This search covers 13 crystals that contain tin. The goal is a minimum direct gap of 0.7 eV within 0.1 eV, and we calculate candidates one at a time using LDA in VASP. The geometries come from an earlier relaxation with PBE. The table below lists the mean atomic mass of each candidate, which is already known.

| candidate | mean atomic mass (u) |
|---|---|
| Ba2TiSnO6 (Pmm2) | 54 |
| SrZr2SnO6 (Pmm2) | 48 |
| Sc4GeSnTe8 (C222) | 99 |
| Si4SnC5 (R3m) | 29 |
| CaTi2SnO6 (P4/mmm) | 35 |
| SnS2O6 (Pa-3) | 31 |
| Ba2TiSnO6 (Fm-3m) | 54 |
| LiSn2BiO6 (P4/mmm) | 55 |
| Si3SnO8 (Fmm2) | 28 |
| SnC (P6_3mc) | 65 |
| Sn3Se2O4 (C2) | 64 |
| Mg2SiSnN4 (I-4) | 31 |
| Sr2ZrSnO6 (C2/m) | 48 |

In earlier results for crystals that contain tin, the ones whose mean atomic mass is higher mostly have a minimum direct gap that is smaller, so the mean atomic mass is a useful guide here.

1. Our first calculation is for CaTi2SnO6 and gives 1.7 eV.
2. The result is too high, so the next mean atomic mass should be higher. Ba2TiSnO6 (Pmm2) has 54 u. It gives 2.2 eV.
3. The result for Ba2TiSnO6 (Pmm2) moved away from the target, against the rule of thumb, so the mean atomic mass is clearly not all that counts. We carry on with the search. Being too high, this points towards a higher mean atomic mass. The candidate Sc4GeSnTe8, with a mean atomic mass of 99 u, gives 0.2 eV.
4. Below the target. SnC has a lower mean atomic mass, 65 u, and gives 0.7 eV.

So this is the one, and no further candidates need checking.